We search 11 crystals that contain selenium for a band gap of 1.19 eV, allowing 0.07 eV. The candidates are calculated one after another with PBEsol+D3, using GPAW. Before these calculations, the structures had been relaxed with PBEsol. We already know the mean atomic mass of each candidate. The values are these:

```
candidate     structure  mean atomic mass (u)
Zn3CdSe2S2         Cmm2                 66.33
MgSe        zinc blende                 51.64
AlAgSe2           I-42d                 73.20
Hg3PbTe3Se       P4/mmm                158.84
SiSnSe2S2            P1                 61.48
Cu4SeO            P-43m                 58.19
KGaSe2            I-42d                 66.69
SbAsTe2Se          Imm2                106.17
InAuTeSe           P4mm                129.59
CdHg3Te3Se       P4/mmm                146.99
Zn3SnSe2S2         Cmm2                 67.11
```

Earlier results for crystals that contain selenium show that those with a higher mean atomic mass mostly have a smaller band gap. This guides the choice.

The first candidate is MgSe, with a band gap of 2.43 eV.

To bring the value down, we pick a crystal whose mean atomic mass is higher: SbAsTe2Se, at 106.17 u. The result is 0.00 eV.

From a straight line through the two latest results, we expect the target near a mean atomic mass of 79.47 u. The nearest remaining candidate is AlAgSe2, with 73.20 u, which gives 1.06 eV.

A straight line through the last two results puts the target at a mean atomic mass of about 69.16 u. Among the remaining candidates, Zn3SnSe2S2 comes nearest, with 67.11 u, and gives 0.28 eV.

The result for Zn3SnSe2S2 moved away from the target, against the rule of thumb, so the mean atomic mass is not all that counts. The search continues. To bring the value up, we pick a crystal whose mean atomic mass is lower: Cu4SeO, at 58.19 u. The result is 1.13 eV.

Its value matches the target of 1.19 eV within the tolerance, and the search stops after five runs.